At which biaxial strain in its plane does the effective hole mass of GaTe (single layer) come to 1.73 mₑ, within 0.04 mₑ? Calculations with rev-vdW-DF2 in CP2K 2026.2 answer this. Runs are available only at the following settings: -0.75, 0, +0.75 and +1.5 %.

Starting at 0 %, the calculation gives 1.96 mₑ.

Too high so far. To find out which way to move, a second run is done at +0.75 %, with a result of 1.72 mₑ. With 1.72 mₑ at +0.75 %, the target of 1.73 mₑ is met, after two runs in total.